## Finding the right pressure for the density of Ba2SrO3 (Cmcm)

The density of Ba2SrO3 (Cmcm) should come to 6.591 g/cm³, within 0.020 g/cm³. The question is which pressure achieves this, and LDA calculations in SIESTA 5.4.2 settle it. The calculations could be run only at 0, 1.5, 3, 4.5 and 6 GPa.

The first run, at 0 GPa, gives 6.202 g/cm³.

The result is too low. Basic physics says that pressure raises the density. This makes 1.5 GPa the sensible next setting. It returns 6.302 g/cm³.

Following a straight line through the last two points leads to about 5.8 GPa. The nearest setting on offer is 6 GPa, and it yields 6.580 g/cm³.

This result is close enough to the target of 6.591 g/cm³. The search is over after three runs.